One at a time, 8 crystals with the rock-salt structure are calculated with SevenNet-0 in SevenNet until one has an elastic constant C11 of 497.48 GPa, within 20.00 GPa. The table lists the mean nearest-neighbour distance for each candidate, taken from earlier calculations.

```
candidate  mean nearest-neighbour distance (Å)
RbCl                                    3.3563
SnSe                                    3.0293
TiN                                     2.1266
ZrN                                     2.3079
ScP                                     2.6608
CuCl                                    2.5535
TaGe                                    2.5899
HfN                                     2.2686
```

Earlier results for crystals with the rock-salt structure show that those with a larger mean nearest-neighbour distance mostly have a lower elastic constant C11. This guides the choice here, though the rule is drawn from crystals with the rock-salt structure only. The first candidate is RbCl, with an elastic constant C11 of 26.83 GPa. Since the value is too low, CuCl is chosen for its smaller mean nearest-neighbour distance of 2.5535 Å. Its result is 51.91 GPa. The result falls short. Choosing a smaller mean nearest-neighbour distance leads to TiN (2.1266 Å), which gives 645.09 GPa. Joining the last two points with a straight line gives a mean nearest-neighbour distance near 2.2328 Å. HfN, with 2.2686 Å, is nearest among the rest and gives 490.00 GPa. This crystal is the one sought. The search is complete after four runs.